# Which of the single layers that contain sulfur reaches a target in-plane Young's modulus

The question is which of 14 single layers that contain sulfur has an in-plane Young's modulus of 76.3 N/m, within 1.0 N/m. To answer it, the in-plane Young's modulus is calculated with r2SCAN in the unnamed plane-wave code, one candidate after the other.

Below, the mean nearest-neighbour distance of each candidate is given as found in earlier calculations.

| candidate | mean nearest-neighbour distance (Å) |
|---|---|
| Ti3SnS8 | 2.45 |
| Al6TeSe3S2 | 2.42 |
| Hf3SnS8 | 2.55 |
| In6TeSe3S2 | 2.62 |
| Nb3SnS8 | 2.49 |
| In2SeS | 2.59 |
| MnPS3 | 2.15 |
| PbSnS2 | 2.59 |
| SiSn3Se4S4 | 2.50 |
| GaInTeS | 2.58 |
| Zr3SnS8 | 2.57 |
| ZrS3 | 2.34 |
| ZrHf2S6 | 2.55 |
| SnS2 | 2.57 |

The choice here is guided by earlier results for single layers that contain sulfur: a larger mean nearest-neighbour distance mostly comes with a lower in-plane Young's modulus. The first candidate is In2SeS, and its in-plane Young's modulus comes out as 56.0 N/m. The value falls short of the target, so the next choice is ZrS3, whose mean nearest-neighbour distance is smaller at 2.34 Å. Its result is 91.9 N/m. Next comes Ti3SnS8, whose mean nearest-neighbour distance of 2.45 Å is closest to the linear estimate of 2.45 Å. Its result is 71.3 N/m. A linear estimate based on the last two results points to a mean nearest-neighbour distance of about 2.42 Å, and Al6TeSe3S2, the nearest remaining candidate at 2.42 Å, yields 76.6 N/m. That matches the target of 76.3 N/m, so this is the crystal that was sought.